Which of 10 point defects in crystals that contain molybdenum has a defect formation energy of 4.192 eV, within 0.200 eV? We calculate the defect formation energy with MACE-MPA-0+D3(BJ) in MACE, one candidate after another. For each candidate, the maximum shift of a host atom is already known from earlier calculations:

| candidate | crystal structure | defect | max. shift of a host atom (Å) |
|---|---|---|---|
| W2Mo2TeSe7 | P3m1 | W vacancy (site 2 of 2), cell of 35 atoms | 0.188 |
| W3MoS8 | Pmm2 | W vacancy (site 3 of 3), cell of 23 atoms | 0.139 |
| Mo4Se7S | P3m1 | Se-on-Mo antisite (site 4 of 4), cell of 36 atoms | 0.209 |
| Mo2TeSe2S | P3m1 | Se-on-Te antisite, cell of 24 atoms | 0.023 |
| WMo3Se2S6 | P-6m2 | W-on-Mo antisite (site 1 of 2), cell of 36 atoms | 0.033 |
| WMo3Te2Se3S3 | Pm | Se vacancy (site 3 of 3), cell of 23 atoms | 0.128 |
| Mo4Te2Se5S | Pm | Se-on-Te antisite (site 2 of 2), cell of 24 atoms | 0.027 |
| Mo4TeSe3S4 | P3m1 | Se vacancy (site 1 of 3), cell of 35 atoms | 0.126 |
| Mo2Te2SeS | P3m1 | Te-on-S antisite, cell of 24 atoms | 0.127 |
| WMoSe4 | P-6m2 | Se vacancy (next to 3 Mo), cell of 23 atoms | 0.042 |

Earlier results establish a rule that holds for point defects in crystals that contain molybdenum: the maximum shift of a host atom and the defect formation energy mostly rise together. This rule steers the search.

1. We calculate the Se vacancy in WMo3Te2Se3S3 first and obtain 2.893 eV.
2. This is too low, so we turn to a crystal with a larger maximum shift of a host atom: the W vacancy in W2Mo2TeSe7, with 0.188 Å, which gives 3.034 eV.
3. The value falls short of the target, so we move to the Se-on-Mo antisite in Mo4Se7S, whose maximum shift of a host atom of 0.209 Å is larger. It gives 4.154 eV.

With this value within the tolerance, the search has found its crystal after three runs.